# Searching among crystals of space group Fmm2 for a crystal with a chosen band gap

The question here is which of 8 crystals of space group Fmm2 has a band gap of 0.4 eV, within 0.1 eV. The band gap is calculated for one candidate at a time with rev-vdW-DF2 in Quantum ESPRESSO 7.5. Earlier calculations already provide the formation energy for every candidate, and these values are collected in the following table.

| candidate | formation energy (eV/atom) |
|---|---|
| B8AsN7 | −0.761 |
| Pb8SeS7 | −0.616 |
| AlB2P3 | 0.120 |
| AlB2As3 | 0.432 |
| BN | −1.363 |
| Sn8SeS7 | −0.572 |
| B8PN7 | −0.926 |
| AlB2Sb3 | 0.787 |

Among crystals of space group Fmm2, earlier results show that those with a higher formation energy mostly have a smaller band gap. This guides the choice of the next candidate. The first calculation, for B8PN7, yields 2.1 eV. This is too high, so the next candidate should have a higher formation energy. The choice is AlB2P3, whose formation energy is 0.120 eV/atom, and it gives 0.0 eV. With the last result too low, Sn8SeS7 is chosen next for its lower formation energy of −0.572 eV/atom. Its calculation gives 0.4 eV. With this value the crystal meets the requirement, and no further candidates need to be calculated.